Among 16 crystals of space group P4/nmm, I search for a shear modulus of 158 GPa within 6 GPa, using PET-OMAD-S in UPET 0.3.1 for one candidate after another. For each candidate, the mean nearest-neighbour distance is available from earlier calculations:

| candidate | mean nearest-neighbour distance (Å) |
|---|---|
| HfGeSe | 2.714 |
| SrHCl | 2.650 |
| CaMgSi | 2.842 |
| ZrSiS | 2.586 |
| Cu2As | 2.449 |
| YCuAsP | 2.580 |
| HfSnSe | 2.777 |
| KPbSb | 3.300 |
| TiAgSi2 | 2.623 |
| SrHBr | 2.709 |
| RbLiS | 2.777 |
| HfNbC2 | 2.230 |
| BaSrAl8 | 2.806 |
| TiAu | 2.702 |
| BaMgSi | 3.004 |
| TaRuN | 2.127 |

My choice was guided by earlier results for crystals of space group P4/nmm. In these, a larger mean nearest-neighbour distance mostly comes with a lower shear modulus.

1. For CaMgSi, the first candidate, I get 38 GPa.
2. The result is too low. I move to a smaller mean nearest-neighbour distance and try TaRuN (2.127 Å), which gives 154 GPa.

It matches the target of 158 GPa, so the search ends with this crystal.